Here we search for the pressure that gives BaAl4 (I4/mmm) a mean nearest-neighbour distance of 2.7949 Å, within 0.0050 Å, using optB86b-vdW in VASP. The choice is limited to 0, 2, 4 and 6 GPa, the only settings at which runs can be made.

The first run, at 0 GPa, gives 2.8586 Å. The value is too high. Since pressure usually brings the atoms closer together, the next setting to try is 2 GPa, which gives 2.8241 Å.

A linear estimate from the last two runs points to about 3.7 GPa, so we run at 4 GPa, the closest setting, and get 2.7941 Å. That is close enough to 2.7949 Å, so we stop.